Selecting a crystal by band gap from crystals of three elements

This search looks for a crystal with a band gap of 0.93 eV, within 0.20 eV, among 11 crystals of three elements. Each candidate in turn gets a PBEsol calculation in the unnamed code. We already know the mean atomic mass of each candidate. The values follow.

| candidate | structure | mean atomic mass (u) |
|---|---|---|
| MgZnO2 | R-3m | 30.42 |
| LaWN3 | P2_1/m | 72.95 |
| CaWO4 | I4_1/a | 47.99 |
| KHF2 | I4/mcm | 19.53 |
| BaClF | P4/nmm | 63.93 |
| Ag3SI | R3 | 96.51 |
| SrWO4 | I4_1/a | 55.91 |
| Cs2NiO2 | I4/mmm | 71.30 |
| Cd4Te3S | Cm | 108.06 |
| SnSeS | P3m1 | 76.58 |
| MgZnO2 | P3m1 | 30.42 |

The search draws on earlier results for crystals of three elements, which show that a higher mean atomic mass mostly comes with a smaller band gap.

1. For the first candidate, Ag3SI, the calculation yields a band gap of 0.53 eV.
2. To bring the result up toward the target, we choose a lower mean atomic mass: LaWN3 with 72.95 u, giving 1.70 eV.
3. Since the value is too high, the next choice is SnSeS, with a higher mean atomic mass of 76.58 u. The calculation returns 0.84 eV.

This meets the target of 0.93 eV, and the search stops after three runs.